Finding the biaxial strain in the (0001) plane that gives GaInN2 (P3m1) the wanted density

Using PBEsol in VASP 6.6.1, we look for the biaxial strain in the (0001) plane at which the density of GaInN2 (P3m1) equals 6.693 g/cm³ to within 0.020 g/cm³. Keep in mind that calculations are available only at -2.4, -1.2, 0, +1.2 and +2.4 %, so the answer has to be one of these settings.

Starting at 0 %, we find 6.586 g/cm³.

So far the result is too low. Recall that stretching a crystal usually lowers its density. Following that, we try -2.4 % next and obtain 6.816 g/cm³.

The linear estimate through the last two runs is about -1.1 %. At -1.2 %, the nearest setting available, the result is 6.698 g/cm³.

This is within the tolerance, so the search stops here.